The question is which pressure brings the lattice parameter c of KNaTa2S6 (P4/mmm) to 9.37 Å, within 0.01 Å. It is answered with r2SCAN+D3(BJ) in the unnamed plane-wave code. The data set covers 0, 2, 4 and 8 GPa and no other settings.

First run: at 0 GPa, 9.61 Å. The current value is too high. The next setting is 2 GPa, because pressure usually shortens the lattice parameters. The result is 9.54 Å. A straight line through the last two runs reaches the target at about 6.9 GPa. The nearest available setting is 8 GPa. It gives 9.37 Å. That is within the tolerance. In total the search took three runs.